This section searches 9 crystals of space group R-3m that contain copper for a Fermi velocity of 12.10 ×10⁵ m/s, with a tolerance of 0.20 ×10⁵ m/s. Each candidate is calculated in turn with PBEsol using Quantum ESPRESSO 7.5.

Earlier calculations provide the mean nearest-neighbour distance for all candidates. These values are collected below.

```
candidate  mean nearest-neighbour distance (Å)
NiCu2Ag                                  2.504
CoCu3                                    2.486
Cu3Pt                                    2.530
InCu                                     2.732
NiCu2Pt                                  2.500
MgCuO2                                   2.101
NiCu3                                    2.482
Cu3Au                                    2.540
CuW                                      2.676
```

For crystals of space group R-3m that contain copper, earlier results indicate that the mean nearest-neighbour distance and the Fermi velocity mostly rise together: a larger mean nearest-neighbour distance tends to accompany a higher Fermi velocity. The choice of candidates follows this.

The first candidate is NiCu3, with a Fermi velocity of 5.45 ×10⁵ m/s.

The result lies below the target. The search therefore moves to InCu, whose mean nearest-neighbour distance is larger at 2.732 Å, and obtains 12.00 ×10⁵ m/s.

This is the crystal that was looked for, and the search ends.